Calculations with CP2K at the LDA level are used to find the number of layers at which GaSe (P6_3mc) has a minimum direct gap of 1.21 eV ± 0.05 eV. Input structures: relaxed with r2SCAN+D3(BJ). No runs are provided outside the set 1, 2, 3 and 4 layers.

At 2 layers, the first calculation yields 1.43 eV. This is too high. A single run does not show which direction lowers the value, so a second run is made at 1 layer. It gives 2.00 eV. Since the last step went the wrong way, 3 layers is tried on the other side. Result: 1.19 eV. That lies within the tolerance, so no further runs are made.